Calculations with r2SCAN in VASP 6.6.1 are used to establish the biaxial strain in the (111) plane that gives CeN (rock salt) a strain normal to the plane of 0.40 %, to within 0.08 %. The available settings are restricted to -1, -0.5, +0.5 and +1 %.

A first calculation is made at +1 %, with the result -0.82 %.

Because a crystal that is stretched in a plane usually gets thinner across it, a value that is too low indicates on which side the search should continue. Accordingly, -0.5 % is tried next, and 0.42 % is obtained.

With 0.42 % at -0.5 %, the result lies within the tolerance, and the search ends after two runs.

From interpolation between the runs, about -0.476 % is estimated for exactly 0.40 %.